Sought: the strain along [0001] under uniaxial stress at which Gd2C (R-3m) has a Fermi velocity of 3.21 ×10⁵ m/s, within 0.01 ×10⁵ m/s. Calculations with PBEsol+U in VASP. Before these calculations, all structures were relaxed with PBEsol. Of all settings, only -3, -2, -1 and 0 % can be used for runs.

The first run, at 0 %, gives 3.04 ×10⁵ m/s. The first run used the extreme setting, and its value was too low, so only settings on one side remain. Next is −2 %, giving 3.15 ×10⁵ m/s.

The last two runs, joined by a straight line, put the target near −3.1 %. At −3 %, the closest setting available: 3.22 ×10⁵ m/s. That matches 3.21 ×10⁵ m/s within tolerance, and the search stops here, after three runs.